The question is at which biaxial strain in the (100) plane the density of Ta2O5 (Pmmn) reaches 7.31 g/cm³, within 0.02 g/cm³. Calculations with CHGNet 0.3.0+D3(BJ) in the chgnet package answer it. Calculations are available only at -2, -1, 0, +1 and +2 %.

The initial run at -2 % yields 7.66 g/cm³.
The value so far is too high. Since stretching a crystal usually lowers its density, the next setting is -1 %, which gives 7.56 g/cm³.
Since the last step fell short in the right direction, the next run goes on to +1 % and gives 7.40 g/cm³.
By a linear estimate from the last two runs, the target lies at about +2.1 %. The nearest setting, +2 %, yields 7.32 g/cm³.
With this value inside the tolerance, no further runs are needed.

The following table gives all runs in the order of their execution.

```
strain (%)  density (g/cm³)
-2                     7.66
-1                     7.56
1                      7.40
2                      7.32
```